Adjusting the shear strain between [0001] and [1-100] to set the minimum direct gap of GaAs (wurtzite)

At which shear strain between [0001] and [1-100] does the minimum direct gap of GaAs (wurtzite) reach 0.531 eV, within 0.006 eV? We answer this with a series of PBEsol+D3(BJ) calculations in SIESTA. Because the runs could be performed only at 0, +1.8, +3.6 and +5.4 %, the search for the wanted value is restricted to these settings.

Starting at 0 %, the calculation returns 0.641 eV. With the first run at a limit of the range and its value too high, the search could move in one direction only. It turned next to +3.6 %, and the result was 0.581 eV. A linear estimate from the last two runs points to about +6.6 %, so we run at +5.4 %, the closest available setting, and obtain 0.529 eV. This lies within the tolerance, so the search ends here.